Searching crystals that contain zinc for a given density

The question is which of 10 crystals that contain zinc has a density of 5.50 g/cm³, within 0.07 g/cm³. The density is calculated with HSE06 in VASP, for one candidate at a time. The table lists each candidate with its mean atomic mass, which is already known.

```
candidate	structure	mean atomic mass (u)
ZnPbP2	I-42d	83.63
ZnTe	zinc blende	96.49
ZnCd3TeSe2S	Amm2	90.03
ZnPCN	Fdd2	30.59
ZnGeSb2	I-42d	95.38
ZnSiSb2	I-42d	84.25
ZnSiAsP	I2_12_12_1	49.84
Zn2GePbAs4	C2	88.78
Zn6Te5S	P31m	88.53
Mg4ZnSnO6	P-3m1	31.44
```

Among crystals that contain zinc, the mean atomic mass and the density mostly rise together. So a higher mean atomic mass points to a higher density. This guides the next choice. The first candidate is Zn6Te5S. Its density comes out as 5.39 g/cm³. This falls short of the target. The next crystal, ZnCd3TeSe2S, has a higher mean atomic mass of 90.03 u. Its result is 5.33 g/cm³. The value for ZnCd3TeSe2S does not follow the rule of thumb. It moved away from the target. Other factors besides the mean atomic mass matter. The search continues. To raise the value, a crystal with a higher mean atomic mass is taken: ZnGeSb2, at 95.38 u. Its result is 5.53 g/cm³. The value is close enough to 5.50 g/cm³. This crystal is therefore the answer.